Crystals that contain tin screened for a given minimum direct gap

Among 8 crystals that contain tin, one with a minimum direct gap of 2.54 eV, within 0.09 eV, was sought. Each candidate was calculated in turn with RPBE in GPAW.

The candidates, with their formation energy from earlier calculations, were as follows.

| candidate | structure | formation energy (eV/atom) |
|---|---|---|
| Si6GeSn | R3m | 0.0801 |
| Si5Sn | P3m1 | 0.1091 |
| Si4GeSn | P3m1 | 0.0966 |
| MgSnTeSe | P3m1 | -0.5900 |
| Ba2TiSnO6 | Fm-3m | -2.4211 |
| Ba2ZrSnO6 | Fm-3m | -2.5642 |
| Si2GeSnO8 | Cmm2 | -1.7812 |
| Si5SnC6 | P31m | -0.0372 |

The candidates were ordered using earlier results for crystals that contain tin: in those, a higher formation energy mostly meant a smaller minimum direct gap.

The first candidate was Si6GeSn, with a minimum direct gap of 0.31 eV. This was too low, so a crystal with a lower formation energy came next: Si2GeSnO8, whose formation energy was -1.7812 eV/atom. It gave 1.95 eV. By a straight line through the last two points, the target lay at a formation energy of about -2.4508 eV/atom. Among the remaining candidates Ba2TiSnO6 was nearest (-2.4211 eV/atom) and gave 2.57 eV. Its result matched 2.54 eV within the tolerance, which made it the crystal looked for.